### Band gap of Ga2BP3 (Imm2) as a function of pressure

Which pressure gives Ga2BP3 (Imm2) a band gap of 1.295 eV, within 0.020 eV? Runs with GLLB-SC in GPAW 26.7.0 settle it. The structures used here are r2SCAN relaxations. Runs are possible only at the following settings: 0, 5, 10 and 20 GPa.

At 0 GPa the result is 1.416 eV. Starting at the extreme setting left a value that is too high. Every remaining setting lies on one side. The next run uses 10 GPa and gives 1.191 eV. A straight line through the two latest runs points to about 5.4 GPa. The run at 5 GPa, closest to it, gives 1.304 eV. The result lies within the tolerance, so no further run is needed.

Below are the runs in sequence, as described above.

```
pressure (GPa)  band gap (eV)
0                       1.416
10                      1.191
5                       1.304
```